From a set of 11 crystals that contain nickel, a crystal with a formation energy of −0.53 eV/atom, within 0.02 eV/atom, is to be found. For this, PBEsol calculations in Quantum ESPRESSO are carried out on one candidate after another. The table below lists the mean nearest-neighbour distance of each candidate, as obtained in earlier calculations.

| candidate | structure | mean nearest-neighbour distance (Å) |
|---|---|---|
| TiAl2CoNi2 | Amm2 | 2.417 |
| NiPd | CsCl type | 2.544 |
| AlNi6Au | P4/mmm | 2.491 |
| NiIrRu2 | Pmm2 | 2.576 |
| Al2NiCu2 | R3m | 2.501 |
| Fe2CoNi4Pd | Pmmm | 2.461 |
| Al4CoNi2Cu | Pmmm | 2.473 |
| Al2CoNi | Heusler | 2.464 |
| CoNi3 | P6_3/mmc | 2.445 |
| VNiP | half-Heusler | 2.329 |
| Ni7Si4 | P-6m2 | 2.289 |

Earlier results for crystals that contain nickel show that those with a larger mean nearest-neighbour distance mostly have a higher formation energy. This guides the choice of candidates.

Beginning with NiIrRu2, the calculation yields a formation energy of 0.06 eV/atom. Because the result lies above the target, the choice falls on a crystal with a smaller mean nearest-neighbour distance, namely TiAl2CoNi2 (2.417 Å). The calculated value is −0.45 eV/atom. Since the value exceeds the target, the next candidate should have a smaller mean nearest-neighbour distance. The calculation for VNiP, whose mean nearest-neighbour distance is 2.329 Å, gives −0.35 eV/atom. The result for VNiP moved away from the target, contrary to the rule of thumb, which shows that the mean nearest-neighbour distance is not the only factor. The search continues. To bring the result down, a candidate with a smaller mean nearest-neighbour distance is needed. The next calculation is for Ni7Si4, with a mean nearest-neighbour distance of 2.289 Å, and gives −0.53 eV/atom. This satisfies the tolerance, so the crystal is the one sought. The search required four runs in total.